A crystal with a wanted Fermi velocity among crystals of space group Cmmm

Problem: which of 11 crystals of space group Cmmm has a Fermi velocity of 3.896 ×10⁵ m/s, within 0.300 ×10⁵ m/s? The Fermi velocity is calculated for one candidate at a time with r2SCAN in VASP 6.6.1. All geometries come from an earlier relaxation with PBE. For every candidate, the mean atomic mass is known in advance:

| candidate | mean atomic mass (u) |
|---|---|
| HfW | 181 |
| NiPtRu2 | 114 |
| ReMo | 141 |
| ZnAg3 | 97 |
| WMo | 140 |
| TiMo | 72 |
| Sc2AlGa | 47 |
| Co3Rh | 70 |
| Sn | 119 |
| HfTiSi2 | 71 |
| TiTa | 114 |

For crystals of space group Cmmm, a higher mean atomic mass mostly goes with a higher Fermi velocity, as earlier results show. We use this to choose.

To start, we take HfW, which gives 5.075 ×10⁵ m/s.

To bring the result down, the search picks a crystal with a lower mean atomic mass: ReMo (141 u). It gives 7.346 ×10⁵ m/s.

The value for ReMo went the wrong way, which shows that mean atomic mass alone does not decide the outcome. We go on. To bring the value down, ZnAg3 is calculated (mean atomic mass 97 u, lower): 11.016 ×10⁵ m/s.

Contrary to expectation, ZnAg3 takes us further from the target, a sign that mean atomic mass is not all that counts. We continue searching. To bring the value down, Sc2AlGa is calculated (mean atomic mass 47 u, lower): 3.369 ×10⁵ m/s.

As the value falls short of the target, the next candidate should have a higher mean atomic mass. This is Co3Rh, at 70 u, which gives 3.773 ×10⁵ m/s.

With this crystal the search ends after five runs.